At what shear strain between [0001] and [1-100] does the band gap of La5YO9 (P3m1) reach 3.797 eV, within 0.005 eV? This is determined by calculations with PBE in VASP. Calculations are possible at 0, +2.25, +4.5 and +6.75 % and at no other settings.

At 0 %, the first calculation yields 3.818 eV. Since the first run was made at an extreme setting and returned a value that was too high, the search can continue in one direction only. The next run used +4.5 % and gave 3.768 eV.

By a linear estimate from the last two runs, the target lies near +1.9 %. The closest available setting, +2.25 %, gives 3.796 eV. This agrees with the target of 3.797 eV within the tolerance. The search stops.